Using Quantum ESPRESSO 7.5 and PBE+D2, the minimum direct gap is calculated for candidates from a set of 14 crystals that contain oxygen, one at a time, until a value within 0.090 eV of 2.545 eV is found. Structures used in these calculations had been relaxed with PBE. Each candidate is listed with its mean atomic mass, which does not need to be calculated.

| candidate | structure | mean atomic mass (u) |
|---|---|---|
| ZrTiO4 | P2_12_12 | 33.85 |
| ZrTiO4 | P-4m2 | 33.85 |
| Al2GaInO6 | R3 | 33.45 |
| GeSnO3 | Amm2 | 47.87 |
| KNbO3 | Amm2 | 36.00 |
| In2O3 | R-3c | 55.53 |
| Mg2Zn5O7 | R3m | 34.82 |
| KNbO3 | R3m | 36.00 |
| Mg3Zn2O5 | Immm | 28.37 |
| SnO2 | rutile | 50.24 |
| Ga2O3 | R-3c | 37.49 |
| NaScO2 | R-3m | 24.99 |
| NbCuO3 | C2/m | 40.89 |
| GeO2 | P6_222 | 34.88 |

Earlier results for crystals that contain oxygen show that those with a higher mean atomic mass mostly have a smaller minimum direct gap. This guides the choice of candidates. Starting with KNbO3 (Amm2), the calculation yields a minimum direct gap of 3.073 eV. The value is too high. NbCuO3, with its higher mean atomic mass of 40.89 u, is calculated next and yields 1.130 eV. From a linear estimate, the target corresponds to a mean atomic mass near 37.33 u. Ga2O3, with 37.49 u, is the nearest remaining choice and gives 2.606 eV. The value lies within the tolerance around the target of 2.545 eV, so this crystal is the one sought.